**Finding a crystal with a set shear modulus among crystals that contain antimony**

Among 13 crystals that contain antimony, we looked for a shear modulus of 9.65 GPa to within 1.00 GPa, calculating one candidate at a time with MACE-MPA-0 in MACE 0.3.16. From earlier calculations we had the following values of volume per atom for the candidates.

\begin{tabular}{lr}
\hline
candidate & volume per atom (Å³) \\
\hline
AlGa2In3Sb6 (P3m1) & 32.9 \\
GaIn2Sb3 (I-4m2) & 33.9 \\
NaLi3Nb2Sb2O12 (R3) & 11.3 \\
CrAlCoSb (P2\_1) & 14.8 \\
Ga5In3SbAsP6 (Cm) & 24.4 \\
In6Sb3As2P (Cm) & 26.9 \\
ZnCdSn2Sb4 (Ama2) & 34.2 \\
Li6SbAs (Amm2) & 18.0 \\
AlGa3InSbAs4 (Cm) & 26.0 \\
Ga12BiSb4AsP6 (Cm) & 25.0 \\
Al2GaIn3Sb4As2 (C2) & 24.5 \\
Ag3Rh3Sb2 (P4mm) & 17.5 \\
PbSb2O6 (P-31m) & 15.3 \\
\hline
\end{tabular}

Earlier results for crystals that contain antimony showed that those with a larger volume per atom mostly have a lower shear modulus. This guided the choice of candidates. First calculated was Ga12BiSb4AsP6, with a shear modulus of 27.11 GPa. This was too high, so a crystal with a larger volume per atom came next: AlGa2In3Sb6, whose volume per atom is 32.9 Å³. It gave 20.71 GPa. The value was above the target. We moved to a larger volume per atom and took ZnCdSn2Sb4 (34.2 Å³), which gave 10.23 GPa. So this was the crystal in question, found after three runs.